Finding the biaxial strain in the (001) plane that gives CdCu2SnTe2S2 (Fmm2) a set mean nearest-neighbour distance

The biaxial strain in the (001) plane is sought at which the mean nearest-neighbour distance of CdCu2SnTe2S2 (Fmm2) comes to 2.4777 Å (tolerance 0.0010 Å). Method: SevenNet-l3i5 in SevenNet. The search is restricted to the settings 0, +1, +2 and +3 %.

First, at +1 %, the result is 2.4703 Å. Value too low. Since stretching a crystal usually moves its atoms apart, next: +2 %, giving 2.4778 Å. This matches 2.4777 Å within the tolerance. The search ends after two runs.